I sought, among 9 crystals that contain hafnium, a crystal with a band gap of 4.36 eV within 0.20 eV. The band gap was computed with PBEsol in ABINIT, one candidate at a time. I did not relax the structures with the method used for the properties but beforehand, with PBE. For each candidate the mean atomic mass is already known. It is listed in the following table.

| candidate | mean atomic mass (u) |
|---|---|
| Zr2HfNi3Sn3 (Imm2) | 99.2 |
| ZrHfO4 (P-4m2) | 55.6 |
| HfPbO3 (cubic perovskite) | 86.7 |
| HfNbC2 (P4/mmm) | 73.9 |
| ZrHf3O8 (P-42m) | 62.9 |
| HfTiPb2O6 (Amm2) | 73.7 |
| Hf5Al2C3 (R-3m) | 98.2 |
| Ba2ZrHfO6 (Fm-3m) | 64.0 |
| ZrHfNb2N4 (Pmm2) | 63.9 |

My choice is guided by earlier results for crystals that contain hafnium, in which those with a higher mean atomic mass mostly show a smaller band gap. The search starts with HfTiPb2O6. Its band gap is 2.74 eV. Too low. The next choice is therefore ZrHf3O8, with a lower mean atomic mass of 62.9 u. Its result is 4.35 eV. The search is over: this is the crystal that meets the target of 4.36 eV.